# Biaxial strain in the (10-10) plane as a control on the mean nearest-neighbour distance of SrGaSiH (P3m1)

We search for the biaxial strain in the (10-10) plane that brings the mean nearest-neighbour distance of SrGaSiH (P3m1) to 2.1003 Å, with a tolerance of 0.0010 Å. Each run uses PBEsol+D3 in SIESTA. The calculations can be set up for the following settings and no others: -2.4, -1.2, 0, +1.2 and +2.4 %.

A first run at -1.2 % returns 2.0884 Å.

So far the result is too low. We know that stretching a crystal usually moves its atoms apart. This points to 0 % as the next setting, which gives 2.0976 Å.

Still on the same side of the target, we go on to +1.2 %. This gives 2.1007 Å.

The value is close enough to the target, so the search ends after three runs.

The exact value 2.1003 Å would lie at about +1.05 %, interpolating between the runs.